To find a crystal with a formation energy of -3.47 eV/atom, within 0.10 eV/atom, among 10 crystals of space group P2_1/c, we calculate the formation energy of the candidates one by one, with r2SCAN in the unnamed code.

The following table lists the volume per atom for each candidate, taken from earlier calculations.

\begin{tabular}{lr}
\hline
candidate & volume per atom (Å³) \\
\hline
HfO2 & 11.534 \\
ZnP4 & 18.380 \\
MgInPO5 & 12.746 \\
ScTaPb2O6 & 13.346 \\
HfSe2 & 23.319 \\
ZrTiO4 & 11.583 \\
ZrO2 & 11.805 \\
HfS2 & 20.222 \\
CoP2 & 12.929 \\
Ca2SiO4 & 13.458 \\
\hline
\end{tabular}

Among crystals of space group P2_1/c, a larger volume per atom has mostly gone with a higher formation energy in earlier results. We use this to decide which candidate to try.

The first candidate is CoP2, and its formation energy comes out as -0.53 eV/atom. Too high. The next candidate, HfO2, has a smaller volume per atom of 11.534 Å³ and gives -3.80 eV/atom. A straight line through the last two results puts the target at a volume per atom of about 11.675 Å³. Of the remaining candidates, ZrTiO4 comes nearest (11.583 Å³), and it gives -3.48 eV/atom. This crystal satisfies the requirement, and we can stop after three runs.